# Biaxial strain in the (001) plane as a control on the volume per atom of ZrO2 (P4_2/nmc)

I now ask what biaxial strain in the (001) plane brings the volume per atom of ZrO2 (P4_2/nmc) to 11.378 Å³, allowing a tolerance of 0.040 Å³. To find out, I carried out a series of PBE calculations in VASP. The available data are limited to the settings -2, -1, 0, +1 and +2 %.

The first run, at +2 %, gives 11.929 Å³. It is known that stretching a crystal usually gives it more volume. With the current value too high, this points me towards +1 %, where the result is 11.736 Å³. From the last two runs, a linear estimate puts the target at roughly -0.9 %. At -1 %, the nearest available setting, the result is 11.371 Å³. That is close enough to 11.378 Å³, and the search is complete.